Target surface energy for VC (rock salt): search over the thickness of a film with (001) faces

The question is at which thickness of a film with (001) faces the surface energy of VC (rock salt) reaches 1.68 J/m², within 0.01 J/m². It is answered by PBEsol calculations in VASP. Only the settings 4.1, 10.3, 16.5 and 22.6 Å can be used for the runs.

The search is started at 22.6 Å, where 1.47 J/m² results.
Too low a value was returned by the first run, made at an extreme setting. This left settings on a single side, of which 16.5 Å was taken next. It gave 1.48 J/m².
Since the last step was in the right direction but too small, 10.3 Å is calculated next, yielding 1.52 J/m².
The last step went the right way but not far enough, so 4.1 Å is tried next. It gives 1.68 J/m².
The result lies close enough to the target, and no further runs are needed. In total, four runs were made.

All runs described above are listed in the table below, in the order in which they were carried out.

```json
[
  {"thickness (Å)": 22.6, "surface energy (J/m²)": 1.47},
  {"thickness (Å)": 16.5, "surface energy (J/m²)": 1.48},
  {"thickness (Å)": 10.3, "surface energy (J/m²)": 1.52},
  {"thickness (Å)": 4.1, "surface energy (J/m²)": 1.68}
]
```